At what share of Cl replaced by I does the Debye temperature of RbCl (rock salt) reach 133 K, to within 3 K? This is answered with a series of PBEsol calculations in VASP. No intermediate settings are available, as runs are limited to 0, 25, 50, 75 and 100 %.

A first calculation at 25 % returns 150 K. This is too high, and one run does not show which way to go, so a second run is made at 50 %. It gives 133 K. The result is close enough to 133 K, and the search stops here after two runs.